The task is to find the shear strain between [100] and [010] that puts the band gap of Sc2InN3 (Immm) at 2.703 eV, with a tolerance of 0.008 eV. We calculate with GLLB-SC, using GPAW 26.7.0. Before these calculations, the structures had been relaxed with PBEsol. The available settings are 0, +2.25, +4.5 and +6.75 %. There are no runs at any other setting.

Starting point: 0 %, which gives 2.744 eV. We started at one end of the settings and landed too high. So the search continues on the only side left, with +2.25 %, giving 2.738 eV. Closer, but not there yet. Further in the same direction, at +4.5 %, we get 2.703 eV. This lies within the tolerance of the target, and the search is done.